We want the biaxial strain in the (001) plane that brings the density of SnSb (rock salt) to 6.66 g/cm³. A deviation of up to 0.02 g/cm³ is accepted. The runs use r2SCAN, in VASP. Calculations can be run at 0, +1, +2 and +3 %, and at no other setting.

A first calculation at 0 % gives 6.90 g/cm³. The result so far is too high. Physics gives a guide here: stretching a crystal usually lowers its density. Following it, we choose +2 % and obtain 6.66 g/cm³. The target is met, so the search finishes.